Reaching a chosen band gap in Al3InN4 (P3m1) by adjusting pressure

We want to find the pressure at which Al3InN4 (P3m1) attains a band gap of 2.655 eV, to within 0.006 eV. This is done with a series of calculations using HSE06 in PySCF. Before these calculations, the crystal structures had been relaxed with a different method, namely PBEsol. Runs can be made at 0, 2, 4, 6 and 8 GPa, but not at values in between or beyond these.

Starting at 0 GPa, we obtain 2.546 eV. The first run already used a setting at one end of the available range, and its value came out too low. Only settings on one side of it are therefore left to try, so the search moves on to 2 GPa, which gives 2.577 eV. The last step went the right way but not far enough, so the next run is at 4 GPa, further on. It gives 2.606 eV. A linear estimate from the last two runs places the target at roughly 7.4 GPa, so the next run is at the nearest available setting, 8 GPa. It gives 2.658 eV. Since this is within the tolerance, no further runs are needed, and the search ends after four runs.